**Determination of the pressure at which Co7Cu2Ag3 (P3m1) attains a prescribed density of states near the Fermi level**

This problem asks for the pressure that brings the density of states near the Fermi level of Co7Cu2Ag3 (P3m1) to 1.820 states/eV per atom, within 0.008 states/eV per atom. Each run is an LDA calculation in CP2K. The crystal structures had been relaxed with PBEsol before these calculations. A run may be performed at each of the settings 0, 2.5, 5 and 10 GPa, but at no other setting.

Starting at 10 GPa, the calculation gives 1.795 states/eV per atom. The first run, at the extreme setting, gave a value that was too low, which leaves only one direction open. The run at 2.5 GPa comes next and yields 1.859 states/eV per atom. Drawing a straight line through the last two points puts the target near 7.1 GPa. The next run is therefore made at 5 GPa, the nearest available setting, and gives 1.837 states/eV per atom. No available setting meets the target of 1.820 states/eV per atom. The neighbouring settings 5 GPa and 10 GPa bracket it, yet both results fall outside the tolerance. The nearest is 5 GPa, at 1.837 states/eV per atom, and linear interpolation between the two places the target at about 7.0 GPa.